The question is which of 13 silver-doped crystals has a change in volume per atom of 1.155 %, within 0.100 %. It is answered by calculating the change in volume per atom of the candidates one by one, with PET-OMat-S in UPET.

For each candidate, the distance to the site's neighbours has been calculated before. The values are as follows.

```
candidate	crystal structure	defect	mean distance to neighbours (Å)
Zr3Au	Pm-3n	Ag-doped, cell of 32 atoms	3.109
LiBi	P4/mmm	Ag-doped, cell of 32 atoms	3.149
BaCu2As2	I4/mmm	Ag-doped, cell of 25 atoms	2.650
RuO2	P4_2/mnm	Ag-doped, cell of 24 atoms	2.186
Mg2Zn3CdO6	P3m1	Ag-doped, cell of 36 atoms	2.289
Mg3ZnO4	Pm-3m	Ag-doped, cell of 32 atoms	2.269
Cu3AsS4	P-43m	Ag-doped, cell of 32 atoms	2.491
Ba6Ni5O15	R32	Ag-doped, cell of 26 atoms	2.043
MgGeO3	R-3	Ag-doped, cell of 40 atoms	2.289
CaZnF4	Cmmm	Ag-doped, cell of 24 atoms	2.261
Au	fcc	Ag-doped, cell of 27 atoms	2.931
CaZnNiP2	I-4m2	Ag-doped, cell of 25 atoms	2.606
Na3BiO4	P2/c	Ag-doped, cell of 32 atoms	2.491
```

For silver-doped crystals, the distance to the site's neighbours and the change in volume per atom have mostly moved in opposite directions in earlier results: a larger distance to the site's neighbours went with a smaller change in volume per atom. The next candidate is chosen on this basis.

To begin with, the change in volume per atom of Ag-doped MgGeO3 is calculated. It is 2.367 %.

The result lies above the target. For this reason Ag-doped Cu3AsS4 is taken next, as its distance to the site's neighbours is larger (2.491 Å). A value of 1.790 % is obtained.

A linear estimate from the last two results gives a distance to the site's neighbours of about 2.713 Å for the target. Among those left, Ag-doped BaCu2As2 is nearest with 2.650 Å. It gives 1.148 %.

This result lies within the tolerance, and the search among the crystals is stopped here after three runs.